This search determined the biaxial strain in the (010) plane at which the mean nearest-neighbour distance of GeSnN2 (Ima2) equalled 1.9869 Å within 0.0020 Å, using PET-OMat-S in UPET. Only the settings -3, -1.5, 0, +1.5 and +3 % were open to calculation.

At 0 %, the starting point, the result was 1.9730 Å. The result up to this point was too low. Because stretching a crystal usually moves its atoms apart, the setting was changed to +1.5 %. This gave 1.9856 Å. The target of 1.9869 Å was thereby met within the tolerance, and the search ended after two runs.